### The pressure at which AuSn8Sb (C222) attains a prescribed density

The target is a density of 8.59 g/cm³ for AuSn8Sb (C222), with a tolerance of 0.05 g/cm³. The pressure is varied between runs, each calculated with r2SCAN in VASP 6.6.1. At settings other than 0, 2, 4 and 8 GPa, no runs could be done.

The search begins at 0 GPa, where the result is 7.64 g/cm³. The current result is too low, and pressure raises the density. This fixes the side on which the next setting is chosen. At 4 GPa the calculation gives 8.16 g/cm³. A straight line through the last two runs reaches the target at about 7.3 GPa. The nearest available setting is 8 GPa, which gives 8.58 g/cm³. With this value the tolerance is met, and the search is complete.